# Selection of a crystal by maximum zone-centre phonon frequency without LO shift from crystals of three elements

Among 9 crystals of three elements, a crystal with a maximum zone-centre phonon frequency without LO shift of 338.98 cm⁻¹, within 80.00 cm⁻¹, was sought by calculating the maximum zone-centre phonon frequency without LO shift of one candidate after another with rVV10 in the unnamed code.

For all candidates, the mean atomic mass is known beforehand, as shown below.

\begin{tabular}{lr}
\hline
candidate & mean atomic mass (u) \\
\hline
ZnGeSe2 (P4mm) & 74.0 \\
IrOsTe4 (P2/m) & 148.8 \\
As3PS6 (Pm) & 44.8 \\
H3CF (P2\_1/c) & 6.8 \\
C8NCl4 (P-1) & 19.4 \\
Pb3I5Br (P3m1) & 148.4 \\
GaInTe3 (Cmc2\_1) & 113.5 \\
CdSnO2 (P4mm) & 65.8 \\
Ge3As2P (C2/m) & 66.5 \\
\hline
\end{tabular}

For crystals of three elements, earlier calculations indicate that the maximum zone-centre phonon frequency without LO shift is mostly lower where the mean atomic mass is higher. The search made use of this.

The search begins with IrOsTe4, which gives 159.53 cm⁻¹. Too low a value calls for a lower mean atomic mass, so GaInTe3, with 113.5 u, follows and gives 209.32 cm⁻¹. From the last two results, a linear estimate points to a mean atomic mass of about 21.6 u. Among the crystals not yet calculated, C8NCl4 lies nearest, at 19.4 u, and gives 2186.69 cm⁻¹. The value being too high, the search turns to Ge3As2P, which has a higher mean atomic mass (66.5 u). Its calculated value is 333.73 cm⁻¹. Its result meets the target of 338.98 cm⁻¹ within the tolerance, which identifies it as the crystal sought.